Adjusting the biaxial strain in the (11-20) plane to reach a required density of Li2GeTeO6 (R3)

At which biaxial strain in the (11-20) plane does the density of Li2GeTeO6 (R3) come to 5.341 g/cm³, within 0.006 g/cm³? This was determined from PET-OMat-S calculations in UPET 0.3.1. Only a fixed set of settings can be used for the runs, namely -1.5, -1, -0.5 and 0 %.

The first run, at 0 %, gives 5.268 g/cm³. The value so far is too low. Since stretching a crystal usually lowers its density, the next run uses −1 %, which gives 5.343 g/cm³. With 5.343 g/cm³ at −1 %, the target of 5.341 g/cm³ is met. In total, two runs were needed. If the runs are interpolated, exactly 5.341 g/cm³ corresponds to about −0.973 %.